# Screening crystals that contain cadmium for a given Young's modulus

Using UPET 0.3.1 with PET-OMat-S, we calculate the Young's modulus of 8 crystals that contain cadmium one at a time until one comes within 2 GPa of 36 GPa. For reference, the following table lists the mean nearest-neighbour distance of each candidate, taken from earlier calculations.

```
candidate,structure,mean nearest-neighbour distance (Å)
MgCdHg3Se5,Imm2,2.673
CdPbSe2,P6_3mc,2.753
CdFe3Sn,R3m,2.568
ZnCd2HgSe2S2,Pm,2.525
CdCuO2,P-4m2,2.043
Zn2CdHgTe4,P-42m,2.739
MgCd3Co2O6,P31m,2.043
Cd2Hg2Te3Se,P3m1,2.811
```

Looking at earlier results for crystals that contain cadmium, a larger mean nearest-neighbour distance usually comes with a lower Young's modulus. The search makes use of this.

1. Our first calculation, for CdFe3Sn, yields 88 GPa.
2. With the result above the target, we try Cd2Hg2Te3Se, whose mean nearest-neighbour distance of 2.811 Å is larger. Its result is 35 GPa.

That makes it the crystal the search was after, and it ends after two runs.